## Target lattice parameter a for GaSb (zinc blende): scan of share of Sb replaced by Bi

The lattice parameter a of GaSb (zinc blende) is to reach 6.35 Å within 0.01 Å. The share of Sb replaced by Bi needed is found by calculations with r2SCAN in VASP. Only the settings 0, 25, 50, 75 and 100 % are available for runs.

At 25 %: 6.19 Å. The value is too low, and the direction is not yet known. A second run at 0 % gives 6.13 Å. A straight line through the last two runs reaches the target at about 92 %. The nearest available setting, 100 %, gives 6.35 Å. The search is complete after three runs, as this result lies within tolerance.